Value of the pressure for a chosen lattice parameter a in Ag2Au3Pt4Sn3 (P-3m1)

For Ag2Au3Pt4Sn3 (P-3m1), the pressure is sought at which the lattice parameter a comes to 4.4997 Å within 0.0030 Å. The runs use PET-OMAD-S in UPET 0.3.1. Calculations are available only at the following settings: 0, 3, 6 and 9 GPa.

The search begins at 0 GPa, with a result of 4.5568 Å. It is known that pressure usually shortens the lattice parameters. As the value is too high, the search moves to 3 GPa and obtains 4.5377 Å. The last two runs, joined by a straight line, meet the target at about 9.0 GPa. The run at 9 GPa, the nearest available, gives 4.4980 Å. That meets the target: at 9 GPa the value is 4.4980 Å, after three runs.